Determination of the share of Ge replaced by Si that sets the transverse speed of sound of Ge (diamond)

This section determines the share of Ge replaced by Si for which Ge (diamond) has a transverse speed of sound of 3.56 km/s, with a tolerance of 0.10 km/s. The calculations were done with VASP 6.6.1 at the PBEsol level. Settings other than 0, 37.5, 50, 87.5 and 100 % cannot be run.

The search starts at 100 %, with a result of 5.15 km/s. Run 1 was made at an extreme setting. Its result exceeds the target, which leaves the settings on one side as the only candidates. 87.5 % follows and yields 4.68 km/s. A straight line through the last two runs reaches the target at about 58 %. The nearest available setting is 50 %, which gives 3.82 km/s. The linear estimate is 39 %. The next run is therefore at 37.5 %, and it gives 3.58 km/s. This meets the target of 3.56 km/s within the tolerance, and the search stops here.